### Finding the share of Te replaced by S for a target mean nearest-neighbour distance in CdTe (zinc blende)

We look for the share of Te replaced by S that brings the mean nearest-neighbour distance of CdTe (zinc blende) to 2.686 Å (tolerance 0.010 Å), calculating with PET-MAD-S 1.6 in UPET. Runs are restricted to 0, 25, 50, 75 and 100 %, and no other settings can be requested.

The search begins at 75 %, with a result of 2.597 Å. That is too low, and one run does not show which way to go, so a second run is made at 100 %. It gives 2.545 Å. The last two runs, joined by a straight line, point to about 32 %. The closest setting we can use is 25 %, giving 2.687 Å. This is within the tolerance, so the search ends.